A search over the biaxial strain in its plane for a desired electron affinity in WMoTe2S2 (single layer)

At which biaxial strain in its plane does the electron affinity of WMoTe2S2 (single layer) come to 4.203 eV, within a tolerance of 0.020 eV? Calculations with vdW-DF-cx, carried out in SIESTA, are used to answer this. The calculations were performed on crystal structures that had first been relaxed with r2SCAN. Runs were possible at 0, +1, +2 and +3 % only, and the discussion below is confined to these settings.

A first run is made at 0 %, yielding 3.924 eV. An extreme setting was chosen for the first run, and the result falls short of the target. Consequently the search is confined to one side of the range. The next run, at +1 %, returns 4.067 eV. From the last two runs, a linear estimate gives about +2.0 %. Of the available settings, +2 % lies closest, and it yields 4.206 eV. The deviation from the target is within the tolerance. The search is accordingly complete after three runs.